The question addressed here is what pressure gives ScTaPb2O6 (P4/mmm) a lattice parameter a of 3.9614 Å, to within 0.0050 Å. Each step is a calculation with r2SCAN, carried out in VASP. The available settings are limited to 0, 4, 8 and 16 GPa.

The first run, at 0 GPa, gives 4.0564 Å.

It is known that pressure usually shortens the lattice parameters. As the value at this point was too high, 4 GPa was chosen next and returned 4.0288 Å.

Drawing a straight line through the last two results puts the target near 13.8 GPa. At 16 GPa, the nearest setting available, the value is 3.9588 Å.

That lies close enough to 3.9614 Å, and the search stops after three runs.